Search for a target band gap among crystals of space group Pm

The search seeks, among 13 crystals of space group Pm, one with a band gap of 1.40 eV to within 0.04 eV, calculating each candidate in turn with r2SCAN+D3(BJ) in GPAW. All structures are those obtained by prior relaxation with PBE+D3(BJ). The mean atomic mass of each candidate is already known:

```
candidate      mean atomic mass (u)
Bi4Sb4Te5Se6S                123.34
Ga2In6Se5S3                   82.46
In8Te3Se3S2                  100.15
GaInSe2                       85.62
GaCuTeS                       73.23
Ga4Se3S                       68.48
GaIn3Se4                      91.26
In4Se3S                       91.03
Bi4Sb4TeSe6S5                104.23
GaInS2                        62.17
Ga8Te3Se3S2                   77.60
GaInTe2                      109.94
Bi3SbTe6                     151.43
```

In earlier results for crystals of space group Pm, those with a higher mean atomic mass mostly showed a smaller band gap. Candidates are chosen with this in mind.

Calculation begins with GaInSe2, whose band gap is 0.85 eV.

Too low, so the search turns to a lower mean atomic mass, choosing Ga4Se3S (68.48 u), which gives 1.40 eV.

This crystal meets the criterion, and the search concludes after two runs.